Target band gap of Si (diamond) by varying the thickness of a hydrogen-capped film with (311) faces

We searched for the thickness of a hydrogen-capped film with (311) faces that brings the band gap of Si (diamond) to 1.30 eV within 0.05 eV, using PBEsol in GPAW. Prior to these runs, each structure was relaxed with HSE06. The calculations are limited to 6.6, 9.8, 13.1 and 16.4 Å.

The run at 16.4 Å comes first and gives 0.87 eV. Since the first run was already at an end of the range and came out too low, all remaining settings lie on one side. 9.8 Å is next and gives 1.28 eV. The target, 1.30 eV, is met within tolerance, and the search ends.